Sought: the biaxial strain in the (010) plane at which FeB4 (Pnnm) has a volume per atom of 7.38 Å³, within 0.03 Å³. Calculations with PET-OMAD-S in UPET. Calculations can be run at -3, -1.5, 0, +1.5 and +3 % and at no other settings.

At 0 %: 7.04 Å³. The result is too low, and stretching a crystal usually gives it more volume. The search therefore continues with +3 %, giving 7.39 Å³. That matches 7.38 Å³ within tolerance, and the search stops here, after two runs.